We look for a band gap of 4.300 eV, within 0.100 eV, among 12 films that contain indium, calculating one candidate at a time with r2SCAN in the unnamed code. We start from the mean nearest-neighbour distance values of the candidates, which come from earlier calculations:

```
candidate          crystal structure                    film  mean nearest-neighbour distance (Å)
AlGaIn3Sb5(11-20)                R3m                   4.5 Å                               2.7023
V2In(110)                     I4/mmm                  11.2 Å                               2.5177
InPt3(111)                Cu3Au type                   4.6 Å                               2.7551
MgAlInO4(11-20)                  R3m                   6.6 Å                               1.9012
GaInF6(11-20)                    R-3                   7.8 Å                               1.8741
InCdSbS(11-20)                   R3m                   8.8 Å                               2.5887
InGaZnO4(11-20)                  R3m                   5.0 Å                               1.9303
YSc2InN4(100)                  I-4m2                  11.6 Å                               2.2303
AlGaIn2P4(010)                    Cm                   6.0 Å                               2.3920
ScInN2(110)                   P4/mmm                   4.5 Å                               2.1933
InCd2Te3(001)                      –  9 Å, Cd at the surface                               3.0112
Y2GaInN4(11-20)                 R-3m                   8.4 Å                               2.1266
```

Earlier results show a rule for films that contain indium: if the mean nearest-neighbour distance is larger, the band gap is mostly smaller. The choice follows this rule.

1. Starting with ScInN2(110), we get a band gap of 0.280 eV.
2. Since the value is too low, the next candidate has a smaller mean nearest-neighbour distance: GaInF6(11-20) with 1.8741 Å, giving 4.293 eV.

That is close enough to the target of 4.300 eV, so this crystal is the answer.